Calculations with MACE-MPA-0, carried out in MACE 0.3.16, are used to find the share of Ga replaced by Al at which ZnGa4CdO8 (C2/m) has a Young's modulus of 193.6 GPa, to within 2.0 GPa. At settings other than 25, 50, 75 and 100 %, no runs could be done.

A first run is made at 75 %. It gives 209.9 GPa. Being too high, the result calls for a change of setting whose direction is not yet known. The run at 25 % gives 187.4 GPa. Drawing a straight line through the two most recent results gives an estimate of about 39 %. At the nearest available setting, 50 %, the value is 198.5 GPa. The target of 193.6 GPa falls between the results for 25 % and 50 %, two adjacent settings, and outside the tolerance of both. The result for 50 %, 198.5 GPa, is the closer. Connecting the two results by a straight line gives about 39 % as the point where the target is reached.